We want the biaxial strain in the (110) plane at which Al3AsP2 (I-4m2) has a mean nearest-neighbour distance of 2.378 Å, give or take 0.001 Å. The runs below use LDA in GPAW 26.7.0. Only the following settings are available for the runs: -0.5, 0, +0.5 and +1 %.

The first run, at 0 %, gives 2.374 Å. The value so far is too low. Since stretching a crystal usually moves its atoms apart, the next setting to try is +1 %, and that gives 2.381 Å.

Drawing a straight line through the last two points puts the target near +0.57 %. The closest setting I can use is +0.5 %, and it gives 2.377 Å. That meets the target within the tolerance, and the search ends here.